Search over share of Cd replaced by Zn for Cd5SeS4 (Imm2). Target Debye temperature: 269.71 K within 6.00 K. Each run is a PET-MAD-S 1.6 calculation in UPET. Calculations can be done for 20, 60, 80 and 100 % and for no other settings.

Starting point: 80 %. Result: 301.01 K. This is too high. One run does not show which way to go, so a second run is made at 20 %. It gives 221.98 K. The last two points on a straight line give about 56 % for the target. The run goes to 60 %, the nearest option, and gives 273.30 K. The target was 269.71 K. This result is within the tolerance. No further runs are needed.